# Cu2O (Pn-3m): adjusting the thickness of a film with (111) faces to reach a set band gap

Using VASP and HSE03, we search for the thickness of a film with (111) faces at which Cu2O (Pn-3m) reaches a band gap of 1.59 eV within 0.01 eV. Before these calculations, all structures were relaxed with a different method, PBE. Calculations are available only at the following settings: 5, 7.5, 10 and 12.4 Å.

To start, we try 5 Å, which gives 1.74 eV. Here the first result is too high, and it came from an extreme setting. That leaves settings on one side only. Taking 10 Å next, we obtain 1.58 eV. With this result inside the tolerance, the search ends after two runs.